We want to find the strain along [1-100] under uniaxial stress at which GaSe (R3m) has a mean nearest-neighbour distance of 2.4303 Å, give or take 0.0006 Å. To find it, we run LDA calculations in CP2K. The available settings are limited to -2, -1, 0, +1 and +2 %.

Our first try is at +1 %, which gives 2.4287 Å.

Our current value is too low, and stretching a crystal usually moves its atoms apart. The search therefore moves to +2 %, which gives 2.4304 Å.

The result falls within the tolerance, so the search is finished after two runs.